The aim is to find which of 12 crystals that contain nickel has a volume per atom of 9.8 Å³ within 0.2 Å³. Calculations with PBE in VASP treat the candidates one after the other. For every candidate, the mean atomic mass is already known and appears in the table below.

| candidate | mean atomic mass (u) |
|---|---|
| Nb2V2Ni2C (I-4m2) | 59.6 |
| NiCu3Pt2Ir3 (P31m) | 135.1 |
| La2Ni17B3 (R-3m) | 59.5 |
| Hf3Ni3Sb4 (I-43d) | 119.9 |
| VAl2Ni9 (P4/mmm) | 52.8 |
| HfCr2Ni9 (I4/mmm) | 67.6 |
| SrNi9As2P3 (P6_3/mmc) | 57.2 |
| DyNi4B4 (P4_2/nmc) | 48.9 |
| MnCoNiS4 (Imma) | 43.0 |
| Fe3Co4Ni2Sn3 (P-3m1) | 73.1 |
| V3Co2Ni2C7 (Cmcm) | 33.7 |
| NiAg3 (I4/mmm) | 95.6 |

Among crystals that contain nickel, earlier results indicate that the mean atomic mass and the volume per atom mostly rise together, with a higher mean atomic mass pointing to a larger volume per atom. This guides the search. The first candidate is HfCr2Ni9, whose volume per atom comes out at 11.7 Å³. Since the result is too high, the next candidate has a lower mean atomic mass. DyNi4B4 (48.9 u) gives 9.9 Å³. This crystal is therefore the one we look for, and the search ends.